On the strain along [1-100] under uniaxial stress required for a given band gap of SiC (R3m)

At which strain along [1-100] under uniaxial stress does the band gap of SiC (R3m) come to 1.64 eV, within 0.02 eV? Calculations with PBEsol, carried out in Quantum ESPRESSO, are used to answer this. A run may be performed at each of the settings 0, +1.5, +3 and +4.5 %, but at no other setting.

At 0 %, the first calculation yields 1.74 eV. The first run, at the extreme setting, gave a value that was too high, which leaves only one direction open. The run at +1.5 % comes next and yields 1.63 eV. The result agrees with the target of 1.64 eV within the tolerance, so the search is complete after two runs.